**Finding a crystal with a wanted effective electron mass among crystals of four elements**

In this example, the question is which of 14 crystals of four elements has an effective electron mass of 0.21 mₑ, within 0.01 mₑ. We calculate the effective electron mass for one candidate at a time, using TASK in VASP. These calculations start from structures that had already been relaxed with HSE06.

From earlier calculations we already know the band gap of each candidate. The table lists them.

| candidate | band gap (eV) |
|---|---|
| YSc2InN4 (P2/m) | 1.70 |
| ZnAlAsSe (R3m) | 2.89 |
| HfGeN2O (Cc) | 4.97 |
| Mg2SiGeO6 (C2/m) | 5.80 |
| MgInAgSe3 (Cm) | 1.39 |
| SrAlGaSe4 (P4/nbm) | 2.92 |
| Al2CuAsTe2 (I-4m2) | 1.67 |
| Al2CuAsSe2 (I-4m2) | 1.87 |
| LaYAl2O6 (P4/mmm) | 4.51 |
| ZnAlNO (Pmc2_1) | 3.35 |
| MgAlNO (Pmc2_1) | 4.73 |
| AlGaTeS2 (Imm2) | 2.98 |
| CsRbPb2Br6 (P4/mmm) | 3.07 |
| AlCdNO (Pmc2_1) | 1.90 |

Here a trend helps: among crystals of four elements, a larger band gap mostly goes with a larger effective electron mass, according to earlier results. This guides which candidate to try next.

First on the list is Al2CuAsTe2, which gives an effective electron mass of 0.31 mₑ. The value lies above the target. A crystal with a smaller band gap is therefore next: MgInAgSe3, whose band gap is 1.39 eV. It gives 0.21 mₑ. This crystal matches the target, which ends the search after two runs.